Calculations with rVV10 in Quantum ESPRESSO 7.5 are used to identify which of 8 crystals that contain boron has a Young's modulus of 110.6 GPa, within 10.0 GPa. The candidates are treated one at a time.

The following table lists the volume per atom of the candidates, taken from earlier calculations.

```
candidate         volume per atom (Å³)
BN (P-6m2)                         9.1
Al5BN6 (P-62m)                    12.6
BP (zinc blende)                  12.0
BP (P-6m2)                        16.7
BN (wurtzite)                      6.1
BN (R3m)                           9.1
AlB5N6 (P-62m)                     9.8
BN (P6_3/mmc)                      9.1
```

Earlier results for crystals that contain boron show that those with a larger volume per atom mostly have a lower Young's modulus. This guides the choice of candidates.

1. The first candidate is BN (P-6m2), whose Young's modulus comes out as 226.5 GPa.
2. As the value exceeds the target, the next candidate is chosen with a larger volume per atom. This is AlB5N6 (9.8 Å³), which yields 175.1 GPa.
3. This is too high, so a crystal with a larger volume per atom is taken next: Al5BN6, whose volume per atom is 12.6 Å³. It gives 119.2 GPa.

This crystal is therefore the one sought, and the search ends.